The aim is the pressure at which BAsO4 (I-4) has a mean nearest-neighbour distance of 1.5171 Å (tolerance 0.0007 Å). Runs were done with PET-OMat-S in UPET. There are no runs outside 0, 2.5, 5 and 10 GPa, so intermediate settings cannot be checked.

A first run at 0 GPa yields 1.5210 Å.

The last value is too high, and pressure usually brings the atoms closer together. The next setting is therefore 5 GPa, with a result of 1.5128 Å.

From a linear estimate the target lies at about 2.4 GPa, so next is 2.5 GPa, the closest available. It gives 1.5167 Å.

The target was 1.5171 Å, and this result is within the tolerance, which ends the search.

Each run mentioned above is listed below, in the order it was performed.

| pressure (GPa) | mean nearest-neighbour distance (Å) |
|---|---|
| 0 | 1.5210 |
| 5 | 1.5128 |
| 2.5 | 1.5167 |